This section determines the biaxial strain in the (100) plane at which NiPt (P4/mmm) attains a volume per atom of 12.939 Å³, within 0.040 Å³, using PBEsol calculations carried out in the unnamed code. Calculations are available at -1.2, 0, +1.2 and +2.4 % and at no other settings.

A first calculation is made at 0 % and returns 12.837 Å³.

The value so far is too low. Since stretching a crystal usually gives it more volume, the next setting is +2.4 %, which gives 13.227 Å³.

At +1.2 %, between 0 % and +2.4 %, whose results enclose the target, the calculation gives 13.023 Å³.

Between 0 % and +1.2 %, two adjacent settings, the target of 12.939 Å³ is passed, but both results miss it by more than the tolerance. Of these, +1.2 % comes nearest, at 13.023 Å³. Linear interpolation places the target at about +0.7 %.